Effective electron mass screening across crystals that contain zirconium

Among 8 crystals that contain zirconium, I searched for an effective electron mass of 0.516 mₑ within 0.020 mₑ, running rVV10 in the unnamed code for one candidate at a time.

The band gap of each candidate is known from earlier calculations:

```
candidate  structure  band gap (eV)
ZrTiSe3S3         Pm          0.421
ZrTiP2Cl2         Pm          1.433
ZrPtS4          P2/m          0.621
ZrPt3S8        P-3m1          0.575
ZrPtS4          C2/m          0.375
Sr2ZrHfO6       Amm2          3.578
ZrSn3S8        P-3m1          0.881
ZrHfS4         P-3m1          0.815
```

For crystals that contain zirconium, previous results show a trend: larger band gap, mostly larger effective electron mass. The choice of candidates follows it.

Starting with ZrHfS4, the effective electron mass comes out as 0.800 mₑ.

Since the value is too high, a smaller band gap is needed. ZrPtS4 (C2/m), with 0.375 eV, gives 0.390 mₑ.

Linear estimate from the last two points: band gap about 0.510 eV. Nearest candidate left: ZrPt3S8 at 0.575 eV. Result: 0.513 mₑ.

This crystal meets the target within the tolerance. Total: three runs.